At which biaxial strain in the (0001) plane would the in-plane stress of Zn2Cd2SeS3 (P3m1) come to -3.58 GPa, within 0.30 GPa? We answered this with PET-OMAD-S runs in UPET. Only the settings -3, -1.5, +1.5 and +3 % were accessible to the calculations.

A first run at -1.5 % gave -1.71 GPa.

Because more stretching needs more tensile stress, and the value so far was too high, we moved to -3 %. It gave -3.52 GPa.

This met the target: at -3 %, the result was -3.52 GPa, reached in two runs.